### Screening crystals that contain arsenic by density

Using VASP 6.6.1 with r2SCAN, we calculate the density of 17 crystals that contain arsenic, one at a time, looking for a value of 2.95 g/cm³ within 0.10 g/cm³. The table below lists the mean atomic mass of each candidate, which is already known.

| candidate | structure | mean atomic mass (u) |
|---|---|---|
| Ga3In2As5 | Imm2 | 81 |
| GaBAsP | P3m1 | 47 |
| NbMoAs4 | Cm | 81 |
| Sb3As5Te6 | Pm | 108 |
| PtAs2 | Pa-3 | 115 |
| In2SbAs | P4/nmm | 107 |
| VNiAs | half-Heusler | 62 |
| Cd2Si2Sb3As | C2 | 90 |
| Al2In3AsP2N2 | Pm | 56 |
| Ga3Sb2As | P3m1 | 88 |
| RbMg4As2P | P4/mmm | 45 |
| GaIn5As6 | P3m1 | 91 |
| Cd2AsBr | P-6m2 | 95 |
| Al2Ga2SbAs3 | Pmm2 | 67 |
| GaAl3As4 | P-43m | 56 |
| RhPbAsP | P3m1 | 104 |
| In4AsP3 | P-4m2 | 78 |

Among crystals that contain arsenic, a higher mean atomic mass has mostly gone with a higher density in earlier results. This helps us decide which candidate to try. Our first candidate, PtAs2, gives 10.56 g/cm³. The result is above the target, so we move to a crystal with a lower mean atomic mass. We choose RbMg4As2P (45 u), which gives 2.98 g/cm³. This is the crystal we were looking for, so the search stops here.